Finding the biaxial strain in the (001) plane that gives HfSi2SnO8 (Imm2) a chosen band gap

Using PBEsol in VASP, we look for the biaxial strain in the (001) plane at which HfSi2SnO8 (Imm2) has a band gap of 2.809 eV, give or take 0.006 eV. Calculations are available only at the following settings: -0.8, 0, +0.8 and +1.6 %.

A first run at 0 % yields 2.852 eV. Since the result is too high and a single point says nothing about the direction, we add a run at -0.8 %, which gives 2.896 eV.

From a straight line through the last two points, the target should lie near +0.78 %. The nearest setting we can use is +0.8 %, and it gives 2.810 eV. With that, the target is reached within the tolerance and the workflow stops.